**Crystals that contain tellurium with a given volume per atom**

The volume per atom of 11 crystals that contain tellurium is calculated one by one with PET-OMat-S+D3(BJ) in UPET 0.3.1 until one comes to 28.018 Å³ within 0.500 Å³.

The mean atomic mass is already known for each candidate:

| candidate | structure | mean atomic mass (u) |
|---|---|---|
| MoTeSe | Pnma | 100.84 |
| SnSb2Te2Se2 | R3m | 110.77 |
| ZnCd6Te6S | Cm | 109.82 |
| ScBiTeSe2 | R3m | 107.90 |
| In2Te5 | Cmc2_1 | 123.95 |
| Mo2TeSe3 | Cm | 92.74 |
| In2Te5 | I4/m | 123.95 |
| Bi4Sb4Te5SeS6 | Pm | 111.61 |
| W4TeSe4S3 | P3m1 | 106.25 |
| Cd2Hg2Te3Se | Cm | 135.97 |
| Mg3HgTe2S2 | P3m1 | 74.10 |

Within crystals that contain tellurium, earlier data link a higher mean atomic mass with a larger volume per atom in most cases. This guides the choice, and the rule is not applied beyond crystals that contain tellurium. MoTeSe comes first and gives 22.349 Å³. The next candidate, In2Te5 (Cmc2_1), has a higher mean atomic mass of 123.95 u and gives 33.551 Å³. By linear estimate from the last two results, the target lies near a mean atomic mass of 112.54 u. The closest remaining candidate, Bi4Sb4Te5SeS6 at 111.61 u, gives 28.239 Å³. This crystal is the one that was looked for. No further candidates are checked.